Which of 9 crystals of space group C2/m has an effective hole mass of 1.60 mₑ, within 0.05 mₑ? To find out, I calculated the effective hole mass of the candidates one at a time with vdW-DF-C09 in SIESTA.

The following table gives the band gap of the candidates, taken from earlier calculations.

\begin{tabular}{lr}
\hline
candidate & band gap (eV) \\
\hline
Zr2SiGeO8 & 1.103 \\
Si3GeO8 & 3.377 \\
PSeS & 0.361 \\
Sn3Se2S4 & 0.616 \\
BiSeS & 0.590 \\
SiGeSn2O8 & 0.891 \\
ZrHf2Se2S4 & 0.462 \\
K4AgAuSb2 & 1.133 \\
TiSi3O8 & 1.664 \\
\hline
\end{tabular}

In earlier results for crystals of space group C2/m, the band gaps and effective hole masses mostly rise together, a larger band gap going with a larger effective hole mass. I used this when choosing among the candidates.

For Sn3Se2S4, the first candidate, the result was 0.57 mₑ.

Since this falls short of the target, I turned to a crystal with a larger band gap, namely K4AgAuSb2 (1.133 eV), and obtained 1.58 mₑ.

This is the crystal sought. The search took two runs in total.